At which biaxial strain in the (0001) plane does the density of Cs2O (R-3m) reach 4.788 g/cm³, within 0.010 g/cm³? Calculations with r2SCAN+D3(BJ) in the unnamed plane-wave code are used to answer this question. Within this study, a crystal can be computed at -1.2, 0, +1.2 and +2.4 % only.

At 0 %, the starting point, the calculation returns 4.768 g/cm³.

It is well established that stretching a crystal usually lowers its density. As the current result was too low, the setting -1.2 % was the sensible next choice, and it returned 4.819 g/cm³. The target of 4.788 g/cm³ lies between the results for -1.2 % and 0 %, two settings that sit next to each other, and both fall outside the tolerance. The better of them is 0 %, with 4.768 g/cm³. Were a setting between them available, linear interpolation indicates it would lie near -0.5 %.